For CdHg3Se4 (P-43m), we are looking for the biaxial strain in the (001) plane that gives a volume per atom of 27.79 Å³ within 0.02 Å³. Each run is a Stillinger-Weber calculation in LAMMPS. The available settings are -1.5, -1, -0.5 and 0 %, and nothing in between can be run.

At 0 %, the starting point, the result is 28.03 Å³. So far the result is too high. Since stretching a crystal usually gives it more volume, we moved to -1 % next, and that gave 27.78 Å³. This is close enough to the target of 27.79 Å³, and we stop after two runs. An interpolation between the runs puts the setting for exactly 27.79 Å³ at about -0.960 %.